This section looks for the biaxial strain in the (001) plane at which CdAs2 (I4_122) has a minimum direct gap of 1.01 eV. A deviation of 0.01 eV is allowed. The calculations use r2SCAN+rVV10 in VASP. Before these calculations, all structures were relaxed with PBEsol. Runs are possible only at the following settings: -2.4, -1.6, -0.8 and 0 %.

I started at -1.6 %. This gives 1.06 eV. So far the value is too high. A single run cannot show the direction. The next run is at 0 %. It gives 1.13 eV. Following a straight line through the last two points, the target lies near -2.74 %. The next run is therefore at -2.4 %. It gives 1.01 eV. This is within the tolerance. The search is complete.